The question is which of 11 crystals with the rock-salt structure has a maximum zone-centre phonon frequency without LO shift of 305 cm⁻¹, within 10 cm⁻¹. The maximum zone-centre phonon frequency without LO shift is calculated with PET-OMat-S in UPET 0.3.1, for one candidate at a time. For each candidate, the bulk modulus is already known from earlier calculations. The following table gives these values.

```
candidate	bulk modulus (GPa)
LaP	69.18
KF	29.20
CdO	122.67
NbC	283.58
ScSb	63.86
LaBi	46.40
NaCl	23.53
LaSb	49.52
TiC	241.03
LaAs	62.52
HfC	232.68
```

The choice is guided by earlier results. For crystals with the rock-salt structure, those with a higher bulk modulus mostly show a higher maximum zone-centre phonon frequency without LO shift.

The search begins with LaSb, which gives 108 cm⁻¹.

This falls short of the target. The next crystal, HfC, has a higher bulk modulus of 232.68 GPa. Its result is 368 cm⁻¹.

The result is too high. The next candidate is CdO, with a lower bulk modulus of 122.67 GPa. It gives 232 cm⁻¹.

The wanted bulk modulus lies between 122.67 GPa and 232.68 GPa, judging by the results and the rule that guided the search. No untried candidate falls in this range. The search therefore ends here, after three runs. The closest value was 368 cm⁻¹, for HfC.